Electron affinity of Li3LaSeC (P3m1) as a function of thickness of a film with (11-20) faces

For Li3LaSeC (P3m1), the electron affinity is to be brought to 2.14 eV, within 0.02 eV, by choice of thickness of a film with (11-20) faces. Each run is a calculation with PBEsol in Quantum ESPRESSO. The geometries come from an earlier relaxation with PBE. Only the following settings are available for calculation: 4, 6.1, 8.1 and 10.1 Å.

Starting at 10.1 Å gives 1.97 eV. The first run, made at the end of the available range, gave too low a value. This leaves the settings on one side only. Of these, 6.1 Å is next, and it yields 2.25 eV.

Since the target falls between the values at 6.1 Å and 10.1 Å, the run at 8.1 Å comes next. The result is 2.15 eV. This meets the target 2.14 eV within the tolerance. The search ends, having taken three runs.